The question here is which pressure gives Ni2SeS (P-6m2) a volume per atom of 14.03 Å³, within 0.02 Å³. It is answered by a series of PET-MAD-S 1.6 calculations in UPET. Calculations are available only at the settings 0, 1.5, 3 and 4.5 GPa.

The search begins at 0 GPa, where the result is 14.18 Å³. The value so far is too high. Since pressure lowers the volume per atom, the next run used 3 GPa, which gave 13.86 Å³. A linear estimate from the last two results places the target near 1.4 GPa. The closest setting that can be used is 1.5 GPa, and it yields 14.02 Å³. The result falls within the tolerance, which ends the search after three runs.